### Pressure and the lattice parameter c of ZrHfO4 (P-4m2)

This section asks one question. What pressure gives ZrHfO4 (P-4m2) a lattice parameter c of 5.1736 Å, within 0.0030 Å? Runs with r2SCAN in VASP 6.6.1 settle it. The calculations can be done at 0, 2, 4 and 6 GPa only.

A first run at 0 GPa gives 5.1969 Å.

A value that is too high calls for a change of setting. Since pressure usually shortens the lattice parameters, the change went toward 4 GPa. This gave 5.1492 Å.

By a linear estimate from the last two runs, the target lies near 2.0 GPa. The closest setting is 2 GPa. Its result is 5.1719 Å.

This matches the target within the tolerance, so the search ends after three runs.